The question is which of 9 crystals of space group P-43m that contain nitrogen has a mean nearest-neighbour distance of 2.50 Å, within 0.02 Å. It is answered by calculating the mean nearest-neighbour distance of the candidates one by one, with PET-OMat-S in UPET. Before the search is started, the mean atomic mass is known for every candidate, as shown below.

| candidate | mean atomic mass (u) |
|---|---|
| Co4N | 50 |
| Ga4Sb3N | 82 |
| YGa3N4 | 44 |
| Ga4As3N | 65 |
| Mg4VN4 | 23 |
| In4Sb3N | 105 |
| Mn4SnN4 | 44 |
| B4P3N | 19 |
| Ga4P3N | 48 |

For crystals of space group P-43m that contain nitrogen, the mean atomic mass and the mean nearest-neighbour distance have mostly risen together in earlier results: a higher mean atomic mass went with a larger mean nearest-neighbour distance. The next candidate is chosen on this basis.

1. To begin with, the mean nearest-neighbour distance of Co4N is calculated. It is 1.77 Å.
2. The result lies below the target. For this reason In4Sb3N is taken next, as its mean atomic mass is higher (105 u). A value of 2.50 Å is obtained.

This crystal is therefore the one that was looked for, and the search is complete.